For Si2GeO6 (C222), we looked for the biaxial strain in the (010) plane at which the band gap was 4.432 eV, give or take 0.010 eV. We ran PBE+D3(BJ) in CP2K at one setting after another. We restricted ourselves to -2, -1, 0, +1 and +2 %, because no calculations could be carried out at any other setting.

Our first run was at 0 %. It gave 4.476 eV. Too high. One run did not tell us the direction, so we made a second one at +1 % and got 4.406 eV. No available setting gave a value within the tolerance. The target of 4.432 eV was between the results for 0 % and +1 %, and since these two were neighbours, there was nothing left to test between them. We recorded +1 % as the closest, with 4.406 eV, and noted that a straight line between the two results crossed the target at about +0.6 %.